## A worked search: substitution energy across sulfur-doped crystals

Here we search among crystals. There are 10 sulfur-doped crystals to choose from. We want a substitution energy of 3.4 eV (within 0.2 eV). Each calculation uses SevenNet with SevenNet-l3i5 and covers one candidate.

Before we start, here is the distance to the site's neighbours of each candidate, taken from earlier calculations.

| candidate | crystal structure | defect | mean distance to neighbours (Å) |
|---|---|---|---|
| MgTi2O5 | Cmcm | S-doped, cell of 48 atoms | 2.39 |
| Hf5C2N3 | R-3m | S-doped, cell of 30 atoms | 2.45 |
| GaInAsP | Cm | S-doped, cell of 32 atoms | 2.60 |
| Zr3Hf2NbN6 | P2/m | S-doped, cell of 24 atoms | 2.46 |
| Ge3N4 | Fd-3m | S-doped, cell of 28 atoms | 2.31 |
| ScAl2N3 | P-3m1 | S-doped, cell of 36 atoms | 2.35 |
| LiO | P6_3/mmc | S-doped, cell of 32 atoms | 1.73 |
| NbO | Pm-3m | S-doped, cell of 24 atoms | 2.25 |
| YSe | rock salt | S-doped, cell of 32 atoms | 2.75 |
| Ba2NaTa3O9 | P-3m1 | S-doped, cell of 30 atoms | 2.40 |

We can use a trend seen in sulfur-doped crystals. Those with a larger distance to the site's neighbours mostly have a lower substitution energy. Candidate one is S-doped MgTi2O5, with a result of 4.4 eV. Since the value exceeds the target, the next candidate should have a larger distance to the site's neighbours. This is S-doped GaInAsP, at 2.60 Å, which yields −0.3 eV. Fit a straight line to the last two points. The target falls at a distance to the site's neighbours of roughly 2.43 Å. We pick S-doped Hf5C2N3 (2.45 Å), the nearest one left. We get −0.2 eV. Since the value is too low, a crystal with a smaller distance to the site's neighbours is chosen next. This is S-doped Ba2NaTa3O9, with 2.40 Å, and it gives 3.5 eV. So this is the crystal that matches the target of 3.4 eV. The search ends.